Among 12 crystals that contain cadmium, a minimum direct gap of 1.304 eV, within 0.100 eV, is sought. Each candidate is calculated in turn with PBEsol in GPAW. Known mean atomic mass of the candidates:

| candidate | structure | mean atomic mass (u) |
|---|---|---|
| Cd3TeSeS | Cm | 96 |
| Mg2Cd2Te3Se | Cm | 92 |
| CdSe2 | Pa-3 | 90 |
| MgZn2Cd3S6 | P3m1 | 57 |
| Ca3CdO4 | P4/mmm | 37 |
| ZnCdHgS3 | Imm2 | 79 |
| BeCdF4 | Cmmm | 33 |
| Li2ZnCdP2 | R3m | 42 |
| CdTiO3 | R-3 | 42 |
| AlCdAsSe | R3m | 73 |
| ZnCd2Te2S | P3m1 | 96 |
| CdSe3C | R-3c | 72 |

For crystals that contain cadmium, earlier results link a higher mean atomic mass to a smaller minimum direct gap in most cases. The choice follows this rule. Cd3TeSeS is calculated first and gives 0.420 eV. The result lies below the target, so ZnCdHgS3 is tried next, as its mean atomic mass is lower (79 u). It gives 0.620 eV. The value lies below the target, so CdSe3C is chosen for its lower mean atomic mass, 72 u. It yields 0.589 eV. The rule of thumb fails for CdSe3C, whose result lies further from the target. The mean atomic mass is not the only factor. To bring the value up, we choose a lower mean atomic mass. MgZn2Cd3S6 has 57 u and gives 1.360 eV. The result is within the tolerance. This crystal is the one sought, found after four runs.